This section determines the strain along [100] under uniaxial stress for which the volume per atom of Mg2Pb3Se5 (I4/mmm) is 26.93 Å³ within 0.02 Å³. All runs use PET-OMat-S in UPET 0.3.1. Runs are available at -1.6, -0.8, 0, +0.8 and +1.6 % and at no intermediate or further settings.

Starting at 0 %, the calculated value is 26.88 Å³.

Because stretching a crystal usually gives it more volume, a value that is too low indicates which side to search. The next setting was +0.8 %, and the result was 26.96 Å³. No available setting meets the target. The neighbouring settings 0 % and +0.8 % give results on either side of 26.93 Å³, both outside the tolerance. +0.8 % comes closest with 26.96 Å³, and linear interpolation places the target at about +0.50 %.